### Searching crystals that contain lead for a target minimum direct gap

Among 12 crystals that contain lead, we want the one that reaches a minimum direct gap of 1.01 eV, within 0.08 eV. We compute the minimum direct gap with PW91 in FLEUR, one crystal after another. We take the crystal structures as relaxed beforehand with PBE, and compute everything here on top of them.

For each candidate, the mean atomic mass is already known. Here it is:

| candidate | mean atomic mass (u) |
|---|---|
| PbS (rock salt) | 119.63 |
| CaZrTiPbO6 (F-43m) | 48.24 |
| BaHf2PbO6 (P4/mmm) | 79.75 |
| Pb4BiSb3O14 (R-3m) | 73.96 |
| MnPbSe2 (I4_1/amd) | 105.02 |
| Pb2TeS (P4/mmm) | 143.51 |
| Cs2PbCl6 (Fm-3m) | 76.19 |
| MgPbTeSe (R3m) | 109.52 |
| CaPbTe2 (P4/mmm) | 125.62 |
| PbTe (rock salt) | 167.40 |
| RbPb2IO6 (Fm-3m) | 72.28 |
| Cs2SnPbCl6 (P4/mmm) | 80.44 |

Among crystals that contain lead, a higher mean atomic mass mostly goes with a smaller minimum direct gap, judging by earlier results. That guides our choice here. We begin with BaHf2PbO6 and get 3.49 eV. Too high. We move to a higher mean atomic mass and take PbTe, whose mean atomic mass is 167.40 u. It gives 0.83 eV. That is too low, so we pick a crystal with a lower mean atomic mass: CaPbTe2, at 125.62 u, which gives 1.09 eV. That is the one we want, so we stop the search after three runs.